### Biaxial strain in the (0001) plane needed for a given volume per atom in AlP (NiAs type)

At which biaxial strain in the (0001) plane does AlP (NiAs type) reach a volume per atom of 15.998 Å³, within 0.020 Å³? Runs with PBEsol in the unnamed code answer this. Only -0.5, 0, +0.5 and +1 % are open for calculation.

Run 1: 0 %, result 15.885 Å³.

Current result: too low. Because stretching a crystal usually gives it more volume, +1 % is the setting to try next. The run gives 16.098 Å³.

A straight line through the last two runs reaches the target near +0.53 %. Nearest available setting +0.5 % gives 15.997 Å³.

This is within tolerance of the target, so the search ends.